Searching crystals that contain aluminium for a given band gap

The candidates are 9 crystals that contain aluminium. The goal is a band gap of 1.92 eV, within 0.10 eV. Each candidate is calculated separately with PBE in CP2K 2026.2. The crystal structures were relaxed beforehand with r2SCAN. The table below gives the known mean atomic mass of each candidate.

```
candidate	structure	mean atomic mass (u)
SrTiAl2O6	P4/mmm	29
TaNbAl2O8	Pnc2	38
Al2GaAs3	Imm2	58
Al2SnC2	P-3m1	39
ScAlO3	Cm	24
Y3Al4N7	C2/m	34
YSc3Al2N6	Cm	30
Sr2TaAlO6	P4/mmm	48
Al2O3	C2/m	20
```

Earlier results cover crystals that contain aluminium. They show that a higher mean atomic mass mostly comes with a smaller band gap. The workflow uses this to pick candidates. Al2SnC2 is calculated first. It gives 0.00 eV. This result is too low. The next candidate therefore has a lower mean atomic mass. It is ScAlO3, with a mean atomic mass of 24 u. Its result is 2.98 eV. A straight line through the last two results puts the target at a mean atomic mass of about 29 u. Among the remaining candidates, SrTiAl2O6 comes nearest, at 29 u. It gives 0.38 eV. The search ends without a match. The results so far and the search rule place the wanted mean atomic mass between 24 u and 29 u. None of the untried candidates has a value in that range. The closest result was for ScAlO3, with 2.98 eV.